This section determines, by PBE calculations in CP2K, the biaxial strain in the (11-20) plane that brings the band gap of ZnSiN2 (P3m1) to 0.30 eV within 0.02 eV. Calculations are available only at the following settings: 0, +1, +2 and +3 %.

At 0 % the calculation yields 0.61 eV.

With +1 %, the next run gives 0.50 eV. This setting was chosen because the first run, made at the outermost available setting, gave a value above the target, which leaves settings on one side only.

A straight line through the two most recent runs puts the target at roughly +2.8 %. The next run uses +3 %, the closest possible setting, and yields 0.30 eV.

The result lies within the tolerance, so the search ends here.